### Adjusting the pressure to give ZrWN2 (P4/mmm) a chosen volume per atom

The aim is a volume per atom of 10.97 Å³ for ZrWN2 (P4/mmm), within 0.01 Å³, by changing the pressure. Each setting was calculated with PBE, using VASP. Keep in mind that we can only run the calculations at 0, 1.5, 3 and 4.5 GPa, so the answer has to be one of those settings.

Starting at 0 GPa, the value is 11.14 Å³. The current result is too high, and pressure lowers the volume per atom. Putting those two together, the next setting to try was 3 GPa. It gave 11.03 Å³. If the value changed linearly, the target would be reached near 4.6 GPa. So the next run is at 4.5 GPa, the nearest setting available, giving 10.97 Å³. This is close enough to the target of 10.97 Å³, and the search ends after three runs.